Dependence of the volume per atom of Si3GeO8 (Cmmm) on biaxial strain in the (010) plane

This section determines the biaxial strain in the (010) plane at which the volume per atom of Si3GeO8 (Cmmm) reaches 8.79 Å³, within 0.04 Å³, using rigid-ion Morse calculations in LAMMPS. Runs can be carried out at -3, -1.5, 0, +1.5 and +3 %, and at no other setting.

At 0 %, the initial run gives 8.61 Å³.

The value obtained so far is too low. Since stretching a crystal usually gives it more volume, the next run uses +1.5 %, which gives 8.79 Å³. This value lies within the tolerance of the target, so the search stops here.